The strain along [0001] under uniaxial stress at which Si3Sn (R3m) reaches the target mean nearest-neighbour distance

The aim is to find the strain along [0001] under uniaxial stress at which Si3Sn (R3m) has a mean nearest-neighbour distance of 2.420 Å, to within 0.002 Å. Each run uses PBEsol in the unnamed code. The accessible settings are limited to -3, -1.5, 0, +1.5 and +3 %.

At 0 %, the starting point, the result is 2.411 Å. The current result is too low, and stretching a crystal usually moves its atoms apart. This points to +3 % as the next setting. The run there gives 2.431 Å.

A straight line through the last two runs reaches the target at about +1.3 %. The nearest available setting is +1.5 %, which gives 2.421 Å. The target was 2.420 Å. This result is within the tolerance, so no further run is needed.

Below, the same runs appear in tabular form, earliest first.

| strain (%) | mean nearest-neighbour distance (Å) |
|---|---|
| 0 | 2.411 |
| 3 | 2.431 |
| 1.5 | 2.421 |